Exercise: at which strain along [001] under uniaxial stress does the volume per atom of NbW3Se8 (Imm2) reach 19.527 Å³, within 0.030 Å³? Calculations with PBE+D3(BJ) in VASP 6.6.1 answer this. We may compute the crystal at -4.5, -3, -1.5 and 0 % and at no other setting.

The first run, at 0 %, gives 20.108 Å³. The value is too high. We know that stretching a crystal usually gives it more volume, so -3 % is the setting to try, and it yields 19.718 Å³.

The last two runs, joined by a straight line, meet the target at about -4.5 %. At -4.5 %, the nearest setting, the result is 19.534 Å³. This is within the tolerance, and the search stops here, after three runs.

For reference, all runs of this exercise are tabulated below in the order performed.

| strain (%) | volume per atom (Å³) |
|---|---|
| 0 | 20.108 |
| -3 | 19.718 |
| -4.5 | 19.534 |